This section follows a search for the strain along a shortest lattice vector under uniaxial stress that gives Mo2SeS3 (single layer) a band gap of 1.559 eV, within 0.010 eV, the band gap being calculated with PBE in FLEUR MaX-R8.1. Before these calculations were made, the structures had been relaxed with a different method, r2SCAN. It should be kept in mind that the available settings are restricted to -1.5, -0.75, 0, +0.75 and +1.5 %, and no calculation can be performed between or beyond them.

We begin at -0.75 %, where the calculation gives 1.619 eV. The value so far lies above the target, but one run alone does not reveal the direction in which to move, so a second is made at 0 %, giving 1.557 eV.

This meets the target 1.559 eV within the tolerance, which concludes the search after two runs. The setting that gives exactly 1.559 eV lies, by interpolation between the runs, at about -0.024 %.